The question is this. Which of 9 crystals of space group P-4m2 has a minimum direct gap of 0.726 eV, within 0.100 eV? The minimum direct gap is calculated for one candidate at a time, with HSE06@PBE in GPAW. The crystal structures had been relaxed beforehand with PBEsol.

For every candidate, the mean atomic mass is already known. The table lists it.

| candidate | mean atomic mass (u) |
|---|---|
| ZrHfS4 | 66.33 |
| Zn6SeS5 | 52.63 |
| LaTaO4 | 63.98 |
| NbAlO4 | 30.65 |
| Zr3HfS8 | 59.05 |
| SiC3 | 16.03 |
| Cs2Sn2Br3Cl3 | 84.93 |
| Zn2TeS | 72.60 |
| RbCaInP2 | 60.46 |

Earlier results for crystals of space group P-4m2 show a pattern. Those with a higher mean atomic mass mostly have a smaller minimum direct gap. This guides the choice of candidates.

First, ZrHfS4 is calculated. Its minimum direct gap is 1.869 eV.

The value is too high. A higher mean atomic mass is called for, so Cs2Sn2Br3Cl3 comes next (84.93 u). The result is 0.795 eV.

This crystal meets the requirement, and the search ends.